## Search over strain along [1-100] under uniaxial stress for a chosen Fermi velocity in WN (WC type)

This section records a search for the strain along [1-100] under uniaxial stress that brings the Fermi velocity of WN (WC type) to 7.10 ×10⁵ m/s, with a tolerance of 0.01 ×10⁵ m/s. All runs use PBEsol in SIESTA 5.4.2. Calculations are available only at the following settings: 0, +1.2, +2.4 and +3.6 %.

The first run, at 0 %, gives 7.24 ×10⁵ m/s. With the first value too high at an end of the available range, all remaining settings lie on one side of it. Next comes +2.4 %, at which the result is 7.10 ×10⁵ m/s. This value is acceptable, being within the tolerance, and the search concludes with two runs in all.